At which biaxial strain in the (110) plane does the minimum optical phonon frequency of GaP (zinc blende) reach 371.7 cm⁻¹, within 1.0 cm⁻¹? LDA calculations in CP2K answer this. Only the settings -2, -1, +1 and +2 % can be computed.

Run one, at +2 %: 348.0 cm⁻¹. Since the first run sat at the edge of the available settings and fell short of the target, the search can move in one direction only. -1 % comes next and yields 371.6 cm⁻¹. The result lies close enough to 371.7 cm⁻¹, within the tolerance, and the search is complete.